## Searching crystals of space group Immm for a chosen mean nearest-neighbour distance

Task: pick out, from 11 crystals of space group Immm, one with a mean nearest-neighbour distance of 2.739 Å (within 0.030 Å). The mean nearest-neighbour distance comes from PET-OMat-S runs in UPET 0.3.1, one crystal per run.

We start from the mean atomic mass, which is known for all candidates:

| candidate | mean atomic mass (u) |
|---|---|
| NbW3Si8 | 72.43 |
| ZrNiGe2 | 73.79 |
| Mg2TaO3 | 46.26 |
| Li2PdO2 | 30.46 |
| AlCo2Ir | 84.27 |
| VPt2 | 147.03 |
| Zn2Cu3 | 64.28 |
| MoSn3O8 | 48.34 |
| Mg3Te2Se | 67.85 |
| Sc2GaN3 | 33.61 |
| ZrHfGe2 | 103.74 |

Earlier work on crystals of space group Immm helps here. In those crystals, the mean nearest-neighbour distance mostly rises as the mean atomic mass rises. So we pick candidates accordingly.

The first candidate is NbW3Si8. Its mean nearest-neighbour distance comes out at 2.637 Å.

Too low. The next candidate should have a higher mean atomic mass. We take AlCo2Ir (84.27 u), which gives 2.508 Å.

This goes the wrong way. AlCo2Ir breaks the rule of thumb, which shows that the mean atomic mass alone does not decide. The search continues. A higher mean atomic mass should bring the value up. So we try ZrHfGe2, at 103.74 u. The result is 2.750 Å.

The search ends here. This crystal is the one.